## Selection of a crystal with a given minimum direct gap from films with (010) faces that contain nitrogen

For 14 films with (010) faces that contain nitrogen, the minimum direct gap is computed one by one with PBEsol using Quantum ESPRESSO, until a value of 0.855 eV within 0.100 eV is found. For each candidate, the mean nearest-neighbour distance from earlier calculations is given in the table below.

| candidate | crystal structure | film | mean nearest-neighbour distance (Å) |
|---|---|---|---|
| AlBN2(010) | Cm | 8.1 Å | 1.566 |
| YScN2(010) | C2/m | 9.9 Å | 2.148 |
| ScAlGaN3(010) | Imm2 | 4.3 Å | 2.067 |
| Sc5GaN6(010) | C2/m | 14.1 Å | 2.127 |
| BaCSNCl(010) | P2_1/m | 4.6 Å | 1.939 |
| Al3Ga2InN6(010) | Cm | 4.8 Å | 1.854 |
| Si2N2O(010) | Cmc2_1 | 5.5 Å | 1.636 |
| GaPN2O(010) | Cm | 8.8 Å | 1.636 |
| SiGeN2O(010) | Cc | 5.6 Å | 1.676 |
| Sc3AlN4(010) | C2/m | 7.7 Å | 2.034 |
| ScAlInN3(010) | Imm2 | 4.5 Å | 2.112 |
| Zn2NCl(010) | Pna2_1 | 10.9 Å | 1.974 |
| YScIn2N4(010) | C2/m | 6.7 Å | 2.152 |
| ScGaN2(010) | Pmc2_1 | 5.9 Å | 1.975 |

The choice is guided by earlier results for films with (010) faces that contain nitrogen, in which the minimum direct gap is mostly smaller where the mean nearest-neighbour distance is larger.

A first calculation is made for ScAlGaN3(010), giving 2.023 eV. The value exceeds the target. Next, YScIn2N4(010) is chosen for its larger mean nearest-neighbour distance (2.152 Å), and 0.305 eV is obtained. A straight line through the last two results puts the target at a mean nearest-neighbour distance of about 2.125 Å. Of the remaining candidates, Sc5GaN6(010) comes nearest (2.127 Å) and gives 0.592 eV. Since the result is too low, a smaller mean nearest-neighbour distance is required. The candidate ScAlInN3(010) (2.112 Å) gives 1.363 eV. On the basis of the results obtained and the rule by which the search was guided, the wanted crystal is expected to have a mean nearest-neighbour distance between 2.112 Å and 2.127 Å. No untried candidate falls within this range, and the search is therefore closed without a match. The closest result, 0.592 eV, was obtained for Sc5GaN6(010).